### Selection of a crystal by maximum zone-centre phonon frequency without LO shift from crystals of space group P2_1/c that contain oxygen

Calculations with r2SCAN in the unnamed plane-wave code were made for one candidate after another, to find among 12 crystals of space group P2_1/c that contain oxygen one with a maximum zone-centre phonon frequency without LO shift of 1036 cm⁻¹ within 20 cm⁻¹.

The mean nearest-neighbour distance of each candidate was known from earlier calculations and is listed in the table below.

```
candidate	mean nearest-neighbour distance (Å)
TaNO	2.022
ZrSiO4	1.821
CO2	1.365
GeO2	1.736
MgSc2GeO6	1.937
SiO2	1.608
ZrSnO4	2.067
ZrHfO4	2.091
SnSiO4	1.812
ZrO2	2.087
La2YScO6	2.183
SnO2	1.979
```

Since earlier results for crystals of space group P2_1/c that contain oxygen had mostly paired a larger mean nearest-neighbour distance with a lower maximum zone-centre phonon frequency without LO shift, this relation was used to pick the next candidate. First, ZrO2 was calculated, giving 748 cm⁻¹. A result that low called for a smaller mean nearest-neighbour distance. The next candidate, SnSiO4, with a mean nearest-neighbour distance of 1.812 Å, gave 850 cm⁻¹. This was too low, so a crystal with a smaller mean nearest-neighbour distance came next: SiO2, with 1.608 Å. It gave 1249 cm⁻¹. From the last two results, a straight line gave a mean nearest-neighbour distance of roughly 1.717 Å for the target. GeO2, with 1.736 Å, was nearest among those left and gave 1049 cm⁻¹. The target was met by GeO2, at 1049 cm⁻¹, after four runs.